### Setting the volume per atom of ScHS2 (Cmc2_1) by means of the biaxial strain in the (010) plane

Calculations with VASP at the PBE+D3(BJ) level were used to find the biaxial strain in the (010) plane for which the volume per atom of ScHS2 (Cmc2_1) lies within 0.01 Å³ of 19.01 Å³. Only a fixed set of settings could be run, namely 0, +0.5, +1 and +1.5 %.

At 0 %, the first calculation yielded 18.88 Å³.

The last result was too low, and because stretching a crystal usually gives it more volume, the following run used +1 %. It returned 19.01 Å³. With this value inside the tolerance, I ended the search, having made two runs.